# Identifying a crystal with a chosen maximum zone-centre phonon frequency without LO shift among crystals that contain copper

Which of 14 crystals that contain copper has a maximum zone-centre phonon frequency without LO shift of 150.1 cm⁻¹, within 10.0 cm⁻¹? We calculate the maximum zone-centre phonon frequency without LO shift one candidate at a time with PET-OMAD-S in UPET. For all candidates, the mean atomic mass is available beforehand:

```
candidate      structure  mean atomic mass (u)
CuBr                Pa-3                    72
Al3Cu2             P-3m1                    42
Li3Cu3AsN           Pmmm                    38
Cs2Cu2Br3Cl3        Fmm2                    74
AlCuRu              I4mm                    64
AlGaCu6             Pmm2                    60
ZrInCu2          Heusler                    83
Cu3Au         Cu3Au type                    97
BaCu2AsP            P4mm                    74
CuAuPdSn2           P3m1                   121
AlCuIr              Imma                    94
CuMo              P4/mmm                    80
InCuSe2            I-42d                    84
CuAu3Sn2            Immm                   149
```

Prior data on crystals that contain copper link a higher mean atomic mass with a lower maximum zone-centre phonon frequency without LO shift in most cases. This relation directs the search.

1. For Li3Cu3AsN, the first candidate, the maximum zone-centre phonon frequency without LO shift comes out as 884.0 cm⁻¹.
2. This is too high, so a crystal with a higher mean atomic mass follows: CuAu3Sn2, with 149 u. It gives 153.7 cm⁻¹.

After two runs, this crystal is identified as the one sought.